Which of the films with (100) faces has the wanted ionisation energy: work so far

The question is which of 10 films with (100) faces has an ionisation energy of 4.87 eV, within 0.07 eV. We calculate the ionisation energy with PBEsol in CP2K 2026.2, one candidate at a time.

Earlier calculations already give the band gap for every candidate. These values are collected here.

| candidate | crystal structure | film | band gap (eV) |
|---|---|---|---|
| Pb5TeSe2S2(100) | I4mm | 4.3 Å | 1.50 |
| YScInN3(100) | C2/m | 14.7 Å | 0.52 |
| Al2GaInN4(100) | I-4 | 9.1 Å | 0.45 |
| AlGa4As5(100) | I-4 | 9.0 Å | 0.77 |
| ZnSiN2(100) | Pna2_1 | 10.5 Å | 2.05 |
| Sr2TiO4(100) | I4/mmm | 5.8 Å | 1.95 |
| KLaTiO4(100) | P4/nmm | 3.8 Å | 3.68 |
| Pb2SeS(100) | Pmn2_1 | 6.4 Å | 0.47 |
| KLaTi2O6(100) | I-42m | 5.5 Å | 3.09 |
| Nb2O5(100) | C2/m | 6.4 Å | 1.87 |

Earlier results for films with (100) faces show that those with a larger band gap mostly have a higher ionisation energy. We use this to guide the choice of candidates.

The search begins with KLaTiO4(100), with an ionisation energy of 5.35 eV.

Too high. We therefore moved to a smaller band gap and took ZnSiN2(100), with 2.05 eV. It yields 5.70 eV.

Here the rule of thumb fails. ZnSiN2(100) moves away from the target, so more than the band gap matters. Since the value is too high, we picked YScInN3(100), which has a smaller band gap of 0.52 eV. The result is 3.25 eV.

A straight line through the last two results puts the target at a band gap of about 1.53 eV. Of the remaining candidates, Pb5TeSe2S2(100) (1.50 eV) comes nearest, and it gives 4.87 eV.

That matches the target of 4.87 eV within the tolerance, and the search ends after four runs.